## Finding the share of Fe replaced by Pt that gives FeNi (P4/mmm) a target mean nearest-neighbour distance

The goal is a mean nearest-neighbour distance of 2.5210 Å, within 0.0070 Å, for FeNi (P4/mmm), and the setting we vary is the share of Fe replaced by Pt. All runs use PBEsol in the unnamed plane-wave code. Because runs can only be done at 0, 25, 50, 75 and 100 %, the question has to be settled at one of these settings.

At 100 %, the first calculation yields 2.6051 Å. Since the extreme setting we began with gave a value that was too high, the search could only proceed in one direction. Running 75 % next gave 2.5840 Å. A linear estimate based on the last two runs suggests about 0 %, so the next run is at 0 %, which comes out at 2.4686 Å. Fitting a straight line through the two most recent results gives about 34 %, and the nearest setting, 25 %, yields 2.5248 Å. This meets the tolerance, and the search is finished.